**Looking through crystals that contain antimony for a suitable density of states near the Fermi level**

There are 13 crystals that contain antimony to choose from, and the one wanted has a density of states near the Fermi level of 0.23 states/eV per atom, to within 0.01 states/eV per atom. Its density of states near the Fermi level is found by calculations with MS2 in VASP, done for one candidate after another.

For each candidate, the mean nearest-neighbour distance has been calculated before, and the values are given in the table below.

```json
[
  {"candidate": "InSb (rock salt)", "mean nearest-neighbour distance (Å)": 3.0100},
  {"candidate": "AlGaSbN (Pmm2)", "mean nearest-neighbour distance (Å)": 2.1354},
  {"candidate": "GaInSbN (Pmm2)", "mean nearest-neighbour distance (Å)": 2.2025},
  {"candidate": "SrPd2Sb2 (I4/mmm)", "mean nearest-neighbour distance (Å)": 2.8273},
  {"candidate": "BiSb (NiAs type)", "mean nearest-neighbour distance (Å)": 3.1593},
  {"candidate": "GaBSbN (Pmn2_1)", "mean nearest-neighbour distance (Å)": 1.8463},
  {"candidate": "Ga4Sb2PN (R3m)", "mean nearest-neighbour distance (Å)": 2.3110},
  {"candidate": "AlSb2As3 (I-4m2)", "mean nearest-neighbour distance (Å)": 2.5966},
  {"candidate": "BiSb (zinc blende)", "mean nearest-neighbour distance (Å)": 3.0372},
  {"candidate": "GaBSbAs (P3m1)", "mean nearest-neighbour distance (Å)": 2.2489},
  {"candidate": "GaAlSb2 (C222)", "mean nearest-neighbour distance (Å)": 2.7842},
  {"candidate": "Li2PbBiSb (P4mm)", "mean nearest-neighbour distance (Å)": 2.9093},
  {"candidate": "GaInSb2 (C222)", "mean nearest-neighbour distance (Å)": 2.8699}
]
```

The choice of candidates was guided by a trend seen in earlier results for crystals that contain antimony: those with a larger mean nearest-neighbour distance mostly have a higher density of states near the Fermi level.

For the first candidate, GaInSbN, the calculated density of states near the Fermi level is 0.28 states/eV per atom.

This is too high, so the next candidate has a smaller mean nearest-neighbour distance: AlGaSbN, with 2.1354 Å. It gives 0.24 states/eV per atom.

With this value inside the tolerance, this crystal is the one that was looked for.